### Bismuth-doped crystals with a prescribed substitution energy

Which of 16 bismuth-doped crystals reaches a substitution energy of 1.8 eV, within 0.2 eV? Each candidate is calculated in turn with PBEsol in the unnamed plane-wave code.

Earlier calculations give the distance to the site's neighbours of each candidate, as listed in the table below.

| candidate | crystal structure | defect | mean distance to neighbours (Å) |
|---|---|---|---|
| ZnSnAs2 | I-42d | Bi-doped, cell of 32 atoms | 2.78 |
| CoNi2S4 | spinel | Bi-doped, cell of 28 atoms | 2.56 |
| GaIn3GeTe5 | Imm2 | Bi-doped, cell of 30 atoms | 3.00 |
| Pb5TeSeS3 | R3m | Bi-doped, cell of 40 atoms | 2.87 |
| Nb2WCN2 | Amm2 | Bi-doped, cell of 30 atoms | 2.43 |
| Mg3Zn2O5 | R-3m | Bi-doped, cell of 70 atoms | 2.32 |
| Si3Sn | P2_1/m | Bi-doped, cell of 32 atoms | 2.75 |
| GaCuSe2 | I-42d | Bi-doped, cell of 32 atoms | 2.62 |
| ZrO2 | P2_1/c | Bi-doped, cell of 48 atoms | 2.26 |
| HgZnTe2 | I-42d | Bi-doped, cell of 32 atoms | 2.74 |
| Sr2As | I4/mmm | Bi-doped, cell of 30 atoms | 3.45 |
| Cu2ZnSnS4 | I-42m | Bi-doped, cell of 32 atoms | 2.67 |
| W2B | I4/mcm | Bi-doped, cell of 24 atoms | 2.85 |
| TiV3O8 | C2/m | Bi-doped, cell of 36 atoms | 2.25 |
| CdHg4Te5 | I-4m2 | Bi-doped, cell of 30 atoms | 3.03 |
| Hg4TeSe3 | P3m1 | Bi-doped, cell of 32 atoms | 2.96 |

For bismuth-doped crystals, earlier results show that a larger distance to the site's neighbours mostly goes with a lower substitution energy, and this guides the choice.

The first candidate is Bi-doped ZnSnAs2, with a substitution energy of 1.0 eV. This result is too low, so a crystal with a smaller distance to the site's neighbours is taken next: Bi-doped GaCuSe2, with a distance to the site's neighbours of 2.62 Å. It gives 1.9 eV. With this value inside the tolerance, the search is complete after two runs.